# Finding the biaxial strain in the (10-10) plane that gives Ga4InSb4P (R3m) a chosen mean nearest-neighbour distance

The question is which biaxial strain in the (10-10) plane brings the mean nearest-neighbour distance of Ga4InSb4P (R3m) to 2.654 Å within 0.001 Å. It is answered by runs with PET-OMat-S in UPET 0.3.1. Results can be obtained at 0, +1, +2 and +3 % only.

The search starts at 0 %. The result is 2.647 Å. So far the value is too low. It is known that stretching a crystal usually moves its atoms apart. This points to +1 % as the next setting. The result is 2.654 Å. This is within the tolerance. The search ends.